The electron affinity of 12 films that contain arsenic is not yet known. One with 4.53 eV, within 0.03 eV, is wanted. They are calculated one at a time with LDA in CP2K 2026.2. The geometries come from an earlier relaxation with PBE. The table below gives the band gap of each candidate, taken from earlier calculations.

```
candidate,crystal structure,film,band gap (eV)
Al5AsP4(11-20),R3m,7.8 Å,1.3
Ga3As2P(010),Imm2,6.0 Å,0.4
AlGaIn3As3N2(010),Cm,5.8 Å,0.5
Si15As2N18(0001),–,"7 Å, As at the surface",1.2
GaInSbAs(100),Pmm2,15.3 Å,0.2
YZnAsO(100),P4/nmm,4.0 Å,0.9
Al3Ga2As2P3(100),Imm2,4.0 Å,2.0
Al2GaAs2N(100),Imm2,5.7 Å,0.6
AlTlAsP(010),Pm,10.4 Å,0.8
Ga5AsP4(100),Imm2,7.9 Å,1.2
In5As4N(11-20),R3m,6.3 Å,0.4
GaInAsP(100),Pmn2_1,8.3 Å,1.1
```

Among films that contain arsenic, those with a larger band gap mostly have a smaller electron affinity. Earlier results show this. The search uses it.

1. The search starts with In5As4N(11-20). The result is 4.61 eV.
2. The value is too high. So the next pick is AlGaIn3As3N2(010), whose band gap is larger, at 0.5 eV. It gives 4.62 eV.
3. Against the rule of thumb, AlGaIn3As3N2(010) moved the result further from the target. The band gap alone does not settle it. The search continues. With the result too high, Al2GaAs2N(100) is selected for its larger band gap (0.6 eV). Its calculated value is 4.69 eV.
4. The result for Al2GaAs2N(100) moved away from the target, against the rule of thumb. So the band gap is not all that counts. The search goes on. To bring the result down, the next candidate is AlTlAsP(010), whose band gap of 0.8 eV is larger. It gives 4.54 eV.

Its value meets the target of 4.53 eV. This is the crystal that was looked for.